I looked for one of 11 crystals that contain indium with a transverse speed of sound of 3.524 km/s within 0.080 km/s, calculating the candidates one by one with PET-OMat-S in UPET. From earlier calculations, the mean nearest-neighbour distance of each candidate is as follows:

```
candidate,structure,mean nearest-neighbour distance (Å)
Y2Sc2InN5,R3m,2.339
NbInCS,R3m,2.385
InPtSn,P4/mmm,2.801
LiLu2ZnIn2,P-6m2,2.907
Al3Ga2In3As6P2,Pm,2.477
RbKLiInCl6,F-43m,2.766
Ga3InAsN3,Cm,2.074
GaInPt,half-Heusler,2.717
ScGaInN3,P3m1,2.230
GaIn4Sb2As3,Cm,2.651
Y2AlInN4,P-4m2,2.136
```

I chose candidates with one trend in mind: in earlier results for crystals that contain indium, those with a larger mean nearest-neighbour distance tend to have a lower transverse speed of sound. First up was GaIn4Sb2As3, at 2.107 km/s. Being below the target, this pointed towards a smaller mean nearest-neighbour distance, so I took ScGaInN3 next, with a mean nearest-neighbour distance of 2.230 Å, and got 3.569 km/s. This crystal fits the target, so no further candidates needed checking.